We look for a crystal among 9 crystals that contain scandium with an effective hole mass of 0.40 mₑ, to within 0.07 mₑ. Each candidate is calculated separately, using WC in SIESTA. The geometries used here come from an earlier relaxation with PBE.

Earlier calculations have already provided the band gap of these candidates. They are listed here.

| candidate | structure | band gap (eV) |
|---|---|---|
| LuScAl2O6 | P-3m1 | 3.7 |
| Sc2AlGaIn2N6 | Pmm2 | 1.4 |
| Sc5AlN6 | P31m | 0.7 |
| ScGaIn2N4 | P3m1 | 0.8 |
| Sc4InN5 | C2/m | 0.7 |
| LaScAl2O6 | R32 | 3.7 |
| Sc4GaInN6 | Pmmn | 0.9 |
| ScAl2InO6 | R3 | 3.3 |
| ScGaCu2O4 | P312 | 1.5 |

Earlier results for crystals that contain scandium show that those with a larger band gap mostly have a larger effective hole mass. This guides which candidate to try next. The search begins with Sc2AlGaIn2N6, whose effective hole mass is 0.48 mₑ. Too high, so we choose a smaller band gap. The next candidate is ScGaIn2N4 (0.8 eV), which gives 0.63 mₑ. The result for ScGaIn2N4 moved away from the target, against the rule of thumb, so the band gap is not all that counts. The search goes on. Since the value is too high, we pick Sc5AlN6, whose band gap is smaller at 0.7 eV. The calculation gives 0.37 mₑ. That settles it after three runs: this crystal is the one we were looking for.